I want to find, among 11 sheets that contain aluminium, one with a band gap of 2.08 eV within 0.06 eV. Each candidate is calculated separately with PBE in GPAW.

For each candidate I already know the mean nearest-neighbour distance from earlier calculations:

```
candidate        mean nearest-neighbour distance (Å)
Al3GaSe2S2                                    2.3962
AlGaIn2Te2Se2                                 2.6381
AlIn5Se6                                      2.5980
AlGa3In4Te4Se4                                2.6423
AlGa4InSe6                                    2.4921
Al3GaIn4Te4Se4                                2.6420
AlGa10InTe10Se2                               2.5769
Al3Ga2InTe6                                   2.6338
Al5Ga2InSe8                                   2.4693
Al5GaSe6                                      2.4686
Al3Se2S                                       2.4009
```

Earlier results for sheets that contain aluminium show that those with a larger mean nearest-neighbour distance mostly have a smaller band gap. I use this to choose the next candidate. The first candidate is AlGa4InSe6. Its band gap is 1.79 eV. The result is below the target. Next I try Al5GaSe6, whose mean nearest-neighbour distance is smaller (2.4686 Å), and obtain 2.05 eV. This is the crystal I was looking for, found after two runs.